At which pressure does the change in volume per atom of V2Sb2P3Cl3 (Pmm2) reach −1.450 %, within 0.200 %? Calculations with AM05 in SIESTA 5.4.2 are used to answer this question. Within this study, a crystal can be computed at 0.5, 1, 1.5 and 2 GPa only.

A first calculation at 1 GPa yields −2.731 %.
Because the value is below the target and its trend is not yet known, the next run is placed at 0.5 GPa. It gives −1.392 %.
With this result inside the tolerance, the search is complete after two runs.
Between the runs, the value should pass through exactly −1.450 % at approximately 0.522 GPa.